### Determination of the strain along the line at right angles to a shortest lattice vector under uniaxial stress at which AlHO2 (single layer) attains a given ionisation energy

The question to be answered is at which strain along the line at right angles to a shortest lattice vector under uniaxial stress the ionisation energy of AlHO2 (single layer) reaches 5.76 eV, within 0.01 eV. It is answered by calculations with PBEsol in Quantum ESPRESSO 7.5. Calculations can be carried out at the following settings only: -1.2, 0, +1.2 and +2.4 %.

The search is begun at 0 %, where 5.73 eV is found. As the result lies too low and one run gives no direction, a second calculation is carried out at +2.4 %. It yields 5.80 eV. From a linear estimate based on the last two results, the target should be reached near +1.0 %. The run is therefore made at +1.2 %, the closest setting available, and 5.77 eV is obtained. Since this lies within the tolerance, no further run is needed.